### A search among films that contain scandium for a chosen minimum direct gap

Among 9 films that contain scandium, I wanted to find one with a minimum direct gap of 3.806 eV, allowing 0.100 eV. Rather than calculating all of them, I computed the minimum direct gap with r2SCAN in VASP for one candidate after another.

From earlier calculations, the mean nearest-neighbour distance of each candidate is already known. I list these values in the following table.

| candidate | crystal structure | film | mean nearest-neighbour distance (Å) |
|---|---|---|---|
| YScN2(100) | P4/nmm | 10.1 Å | 2.20 |
| ScAl5N6(010) | C2/m | 8.8 Å | 1.95 |
| ScAlO3(11-20) | R3c | 5.1 Å | 1.88 |
| ScAl2GaO6(10-10) | P-3m1 | 5.4 Å | 1.85 |
| Sc3InN4(100) | I4/mmm | 9.0 Å | 2.21 |
| ScAlN2(11-20) | P3m1 | 10.0 Å | 1.90 |
| LiScO2(001) | P4_12_12 | 8.2 Å | 1.92 |
| ScAsO4(110) | I4_1/amd | 4.8 Å | 1.77 |
| YSc2AlInN5(010) | Imm2 | 4.6 Å | 2.16 |

Among films that contain scandium, a larger mean nearest-neighbour distance has mostly gone together with a smaller minimum direct gap in earlier results, and I let this guide my choice. I began with YScN2(100), for which the minimum direct gap comes out as 1.040 eV. Too low. The next choice is therefore ScAlO3(11-20), with a smaller mean nearest-neighbour distance of 1.88 Å. Its result is 4.110 eV. Too high. The next choice is therefore LiScO2(001), with a larger mean nearest-neighbour distance of 1.92 Å. Its result is 3.938 eV. On a linear estimate, the target corresponds to a mean nearest-neighbour distance of about 1.95 Å. Among the candidates not yet tried, ScAl5N6(010) is closest with 1.95 Å. Its result is 1.153 eV. In all, I made four runs in this search. On the evidence of those runs and of the rule by which candidates were chosen, the crystal I was seeking should have a mean nearest-neighbour distance between 1.92 Å and 1.95 Å, but no candidate left untried lies in that interval. The closest value among my results was 3.938 eV, obtained for LiScO2(001).